We want the pressure at which YNi (Pnma) has a lattice parameter a of 6.605 Å, give or take 0.020 Å. I used PET-OMAD-S in UPET 0.3.1 to find it. The settings available to me are 0, 2.5, 5 and 10 GPa, and nothing in between.

The first run, at 0 GPa, gives 7.033 Å. Right now the value is too high. Since pressure usually shortens the lattice parameters, I moved to 2.5 GPa. The value there is 6.892 Å. From the last two runs, a linear estimate gives about 7.6 GPa. The closest available choice is 10 GPa. The result there is 6.591 Å. That result meets the target within the tolerance. No further runs are needed.